### Selecting from crystals of four elements by formation energy

The question was which of 9 crystals of four elements had a formation energy of -2.02 eV/atom, within 0.08 eV/atom. The formation energy was calculated for one candidate at a time with r2SCAN in VASP. The mean nearest-neighbour distance of each candidate was already known from earlier calculations and is listed below.

\begin{tabular}{lr}
\hline
candidate & mean nearest-neighbour distance (Å) \\
\hline
KAlTeS (Pmm2) & 2.59 \\
Al3In2As3N2 (R3m) & 2.24 \\
YGa2InN4 (I-4) & 2.03 \\
RbKWCl6 (F-43m) & 2.62 \\
Zr4Ti4Ag3Hg (I4mm) & 2.87 \\
MgGeSnO5 (Amm2) & 1.93 \\
CaZnC2O6 (R-3) & 1.48 \\
InCu2AgAu2 (I4mm) & 2.68 \\
ZrHf2CN2 (Imm2) & 2.26 \\
\hline
\end{tabular}

Earlier results for crystals of four elements showed that those with a larger mean nearest-neighbour distance mostly had a higher formation energy, and this guided the choice of candidates.

The search began with RbKWCl6, which gave -1.54 eV/atom. The result was too high. A candidate with a smaller mean nearest-neighbour distance was therefore chosen, ZrHf2CN2 at 2.26 Å, and it gave -1.77 eV/atom. The last two results, joined by a straight line, pointed to a mean nearest-neighbour distance of about 1.87 Å. The nearest remaining candidate, MgGeSnO5 with 1.93 Å, gave -2.09 eV/atom. It was thus the crystal the search had aimed at, and no further candidates were examined.